The target was a mean nearest-neighbour distance of 1.9965 Å, within 0.0400 Å, and the candidates were 9 crystals of three elements. I calculated them one at a time with SCAN+rVV10 in VASP.

Each candidate's mean atomic mass was known in advance and is given here.

```
candidate,structure,mean atomic mass (u)
ZrHf3S8,P-3m1,73.6
MgHfO3,R-3,50.2
Zn3HgS4,P-43m,65.6
InBiTe3,R3m,141.3
Bi2TeSe2,Cm,140.7
AlGeP,P3m1,43.5
InGeTe3,P-31m,114.0
LaAlO3,R-3c,42.8
LiTaSe3,R3c,85.0
```

For crystals of three elements, a higher mean atomic mass had mostly gone with a larger mean nearest-neighbour distance in earlier results. I chose candidates with that in mind.

The search began with ZrHf3S8, for which I got 2.5331 Å. The result was above the target, so the next candidate needed a lower mean atomic mass. I chose AlGeP (43.5 u), which gave 2.3713 Å. Since the value was too high, I went for LaAlO3, with a lower mean atomic mass of 42.8 u. It came out at 2.0188 Å. Since that was close enough to 1.9965 Å, this crystal was the one sought.